So here's the problem: for SiGe7 (Cm), what pressure gives a minimum direct gap of 0.255 eV, to within 0.007 eV? We'll work it out with r2SCAN calculations in GPAW. We can only run the calculation at a fixed set of settings, namely 0, 1, 2 and 4 GPa.

So first we try 4 GPa. That gives 0.345 eV. So the opening run was at the edge of the range, and it gave too high a value. There is no room to go further out, which means every remaining candidate is on one side. We take 2 GPa next and get 0.277 eV. A straight line through the last two results hits the target at roughly 1.4 GPa. The nearest setting to that is 1 GPa, which gives 0.242 eV. The search ends without a match. Settings 1 GPa and 2 GPa are neighbours, and the target of 0.255 eV lies between their results, but neither result is within the tolerance. The closer of the two is 1 GPa, at 0.242 eV. Drawing a straight line between the two results, the target would be reached at about 1.4 GPa.